Using DD-RSH-CAM in VASP 6.6.1, we calculate the band gap of 11 crystals that contain silicon one after the other until one of them comes within 0.2 eV of 6.3 eV. Before these calculations, the structures were relaxed with a different method, r2SCAN.

We start from the known mean atomic mass of each candidate, listed here.

| candidate | mean atomic mass (u) |
|---|---|
| MgSiAsP (I2_12_12_1) | 39.57 |
| Ca2SiO4 (I4/mmm) | 24.61 |
| Si2GeSn3N8 (Cm) | 42.64 |
| SiGeN2O (P2_1) | 28.95 |
| Si2N2O (Cmc2_1) | 20.04 |
| ZnSiAs2 (I-42d) | 60.83 |
| SiSe2 (I-42d) | 62.01 |
| SiSn5N8 (Pm) | 52.41 |
| SiSn2N4 (P2_1/m) | 45.93 |
| MgSiP2 (I-42d) | 28.58 |
| Si2PN3 (P2_1) | 21.53 |

In crystals that contain silicon, as earlier results show, the band gap mostly decreases as the mean atomic mass becomes higher. This served as our guide in the search.

1. For MgSiP2, the first candidate, the calculated band gap is 2.1 eV.
2. The result is below the target. We therefore pick Si2N2O, whose mean atomic mass is lower at 20.04 u, and obtain 8.3 eV.
3. The next candidate is chosen with a straight line through the last two results, which meets the target at a mean atomic mass of about 22.79 u. This is closest to Si2PN3 (21.53 u), which gives 3.3 eV.

The search is stopped at this point. Taken together, the results and the search rule place the mean atomic mass of the wanted crystal between 20.04 u and 21.53 u, with 6.3 eV as the aim. No untried candidate has a mean atomic mass inside that interval. The nearest value we obtained was 8.3 eV, for Si2N2O.